Target: a lattice parameter c of 4.9902 Å ± 0.0004 Å for TiSi (Pnma). The setting varied is share of Ti replaced by Nb, and each run is a PET-MAD-S 1.6 calculation in UPET. The available settings are limited to 0, 6.25, 12.5 and 25 %.

At 0 %, the starting point, the result is 4.9852 Å. An undershoot at the very first run, which used the outermost setting, leaves a single direction open. Moving one step in that direction, to 12.5 %, gives 4.9904 Å. The result falls within the tolerance, which completes the search.